We determine at what share of Zr replaced by Sn the lattice parameter c of Ba2SrZr3O9 (P-3m1) comes to 7.20 Å within a tolerance of 0.01 Å. The calculations are carried out with PBE in VASP. Only the settings 0, 33.3, 66.7 and 100 % are admissible in the runs, which means that the search proceeds over these values alone.

The search opens with a run at 33.3 %, which gives 7.26 Å. The first value is above the target, and to learn which direction to take, we perform a second run at 66.7 %, where the result is 7.24 Å. The change moved the value toward the target without reaching it. The next run is therefore made further on, at 100 %, and yields 7.21 Å. Since this falls inside the tolerance, the search ends, after three runs in total.